Using PBEsol in VASP 6.6.1, we calculate the Young's modulus of one candidate at a time, looking among 10 crystals of space group R-3 for one that gives 146.5 GPa within 5.0 GPa. Before we start, it helps to look at the formation energy of each candidate, which is known from earlier calculations.

| candidate | formation energy (eV/atom) |
|---|---|
| AlGaS3 | −0.834 |
| La2HfPbO6 | −3.018 |
| GaInO3 | −1.790 |
| AlGaO3 | −2.550 |
| CdTiO3 | −2.365 |
| CaTiO3 | −3.234 |
| MgTiSe3 | −1.091 |
| SrCaC2O6 | −2.353 |
| MgGeS3 | −0.689 |
| MgTiS3 | −1.331 |

A useful pattern from earlier results: among crystals of space group R-3, a higher formation energy mostly comes with a lower Young's modulus. We will use this as a guide.

Our first calculation is for AlGaO3, with a result of 300.8 GPa.

The result is above the target. Following the rule of thumb, we move to a higher formation energy and choose MgGeS3 (−0.689 eV/atom), which gives 88.2 GPa.

A linear estimate from the last two results suggests a formation energy of about −1.199 eV/atom. Among the crystals still left, MgTiSe3 is nearest, at −1.091 eV/atom. Its result is 71.7 GPa.

Against our expectation, MgTiSe3 gives a result further from the target. Clearly more than the formation energy matters here, and we carry on. We are below the target, so we go to SrCaC2O6, whose formation energy of −2.353 eV/atom is lower. This gives 71.6 GPa.

The rule of thumb did not hold for SrCaC2O6, whose result moved away from the target. Other things besides the formation energy play a role, so the search goes on. To bring the value up toward the target, we try CdTiO3, with a lower formation energy of −2.365 eV/atom. The result is 143.1 GPa.

This lies within the tolerance, so the search ends with this crystal.